At which biaxial strain in the (100) plane does the volume per atom of PtSn2SeS5 (Cm) come to 22.6 Å³, to within 0.1 Å³? Calculations with PBE+D3(BJ) in VASP are used to answer this. Calculations are available only at the following settings: 0, +1, +2 and +3 %.

A first calculation at 0 % returns 21.5 Å³. So far the result is too low. It is known that stretching a crystal usually gives it more volume. The search therefore moves to +2 %, which yields 22.2 Å³. A linear estimate based on the last two results places the target near +3.1 %. The closest setting that can be used is +3 %, and it yields 22.5 Å³. This lies within the tolerance around the target of 22.6 Å³, and the search ends after three runs.